Picking one crystal from films with (11-20) faces by its ionisation energy

Using vdW-DF2 in SIESTA, candidates from 12 films with (11-20) faces are calculated in turn to find an ionisation energy of 5.7 eV, within 0.1 eV. The crystal structures had been relaxed with PBEsol before these calculations. From earlier calculations, band gap for each candidate is as follows.

```
candidate          crystal structure    film  band gap (eV)
AlIn4Sb5(11-20)                  R3m   9.1 Å            0.8
GaInN2(11-20)                   P3m1  10.1 Å            0.8
InGaZnO4(11-20)                  R3m   8.3 Å            1.5
GaInSbAs(11-20)                  R3m  10.8 Å            0.5
CsNiCl3(11-20)              P6_3/mmc   7.1 Å            1.2
AlGaInN3(11-20)                 P3m1   8.1 Å            1.0
ZnCd2HgO4(11-20)                P3m1   3.5 Å            1.3
Sc3C2F(11-20)                  P-3m1   8.3 Å            0.4
Mn2SeS(11-20)                   P3m1   4.0 Å            0.2
CsKBr2(11-20)                  P-3m1   7.1 Å            3.8
Al2Ga2InP5(11-20)                R3m   3.9 Å            2.1
Al3SbAs2(11-20)                 P3m1   4.1 Å            1.9
```

Earlier results for films with (11-20) faces show that those with a larger band gap mostly have a higher ionisation energy. This guides the choice. A first calculation for ZnCd2HgO4(11-20) gives 5.5 eV. To raise the result, the next crystal has a larger band gap: Al3SbAs2(11-20), at 1.9 eV. Its calculation gives 5.5 eV. That is below the target, so the next candidate should have a larger band gap: Al2Ga2InP5(11-20), whose band gap is 2.1 eV. It gives 5.8 eV. That matches the target of 5.7 eV within the tolerance. Search done after three runs.